Using PBEsol in GPAW 26.7.0, the strain along [100] under uniaxial stress was adjusted from run to run to bring the transverse strain of CsSrCl3 (Cm) to 0.3 %, within 0.1 %. The available settings are limited to -1.5, -0.75, +0.75 and +1.5 %.

Starting at +0.75 %, the value obtained is -0.3 %.

The current value is too low, and a crystal that is stretched in one direction usually shrinks across it. The search therefore continued with -0.75 %, which produced 0.3 %.

The result falls within the tolerance, which completes the search.